The aim was a mean nearest-neighbour distance of 2.1964 Å for NbWCN (P3m1), with a tolerance of 0.0007 Å, reached by varying the biaxial strain in the (0001) plane. All runs were done in MACE 0.3.16 at the MACE-MPA-0 level. Runs were available for 0, +0.75, +1.5 and +2.25 %, and only for these.

A first run was made at 0 %. It gave 2.1878 Å. The result up to this point was too low, and stretching a crystal usually moves its atoms apart. The search accordingly moved to +1.5 %, where the value was 2.1967 Å. Since this met the target within the tolerance, the search was complete after two runs. By interpolating between the runs, the setting for exactly 2.1964 Å was estimated at about +1.449 %.